We seek the share of F replaced by Cl at which Rb2KAsF6 (Fm-3m) has a formation energy of -2.0253 eV/atom (tolerance 0.0700 eV/atom). The formation energy is calculated with r2SCAN, using VASP. Calculations can only be run at the following settings: 0, 16.7, 50, 83.3 and 100 %.

The first run, at 50 %, gives -2.1649 eV/atom.
The result is too low. To find the direction a second run is needed: at 16.7 % it gives -2.5502 eV/atom.
Since the last step went the wrong way, 83.3 %, on the opposite side, is tried next, giving -1.8252 eV/atom.
No setting meets the tolerance. The neighbouring settings 50 % and 83.3 % give results either side of the target of -2.0253 eV/atom, but neither lies close enough. The nearer is 50 %, with -2.1649 eV/atom, and a straight line between the two results reaches -2.0253 eV/atom at about 64 %.

Below is a summary of every run, listed in the order in which it was done.

```
share replaced (%)  formation energy (eV/atom)
50                                     -2.1649
16.7                                   -2.5502
83.3                                   -1.8252
```